**A worked search: density across crystals of space group P1**

This example shows how to search 8 crystals of space group P1 for a density of 5.194 g/cm³, to within 0.090 g/cm³, by calculating the density of one candidate at a time with r2SCAN in the unnamed code.

We can make use of the mean atomic mass, which is known for every candidate and given in this table.

| candidate | mean atomic mass (u) |
|---|---|
| HfSi4Ge3O16 | 31.9 |
| AlIn5SbAs3N2 | 81.3 |
| Zn2HgTe3 | 119.0 |
| HfTi3Se8 | 79.5 |
| Ga4In2As3P3 | 68.9 |
| Si3GeSeN4O | 30.8 |
| AlGaIn2Se3S3 | 65.9 |
| ScAlGa4In2Se12 | 76.4 |

We can use earlier results for crystals of space group P1 here: those with a higher mean atomic mass mostly have a higher density, so this guides the choice. We begin with HfSi4Ge3O16, which gives a density of 3.240 g/cm³. Too low. Following the rule of thumb, we move to a higher mean atomic mass and try ScAlGa4In2Se12 (76.4 u), which gives 5.224 g/cm³. That falls within the tolerance, so the search among the crystals is complete.